This search concerns AlAg (R-3m): which strain along [0001] under uniaxial stress brings its volume per atom to 17.02 Å³, within 0.01 Å³? Each run is a calculation with PBE in CP2K 2026.2. The available settings are limited to 0, +0.8, +1.6 and +2.4 %, and no runs can be made at other values.

At 0 %, the first calculation yields 16.96 Å³. It is known that stretching a crystal usually gives it more volume. With the current value too low, this points to +0.8 % as the next setting, which gives 17.02 Å³. This is within the tolerance, and the search ends here.